We seek the thickness of a film with (001) faces at which ZrTiO4 (P2/c) has an electron affinity of 3.54 eV, to within 0.02 eV, and we use PBE+U in SIESTA to find it. The calculations cover only the settings 5.1, 7.6, 10.2 and 12.7 Å.

A first calculation at 5.1 Å returns 2.82 eV.

An extreme setting starts the search, and its result falls short of the target. This leaves candidates on one side only. Among them, 7.6 Å comes next and gives 3.38 eV.

The previous step moves toward the target but stops short of it. A run further on, at 12.7 Å, returns 3.54 eV.

With this value inside the tolerance, the search stops. It takes three runs in all.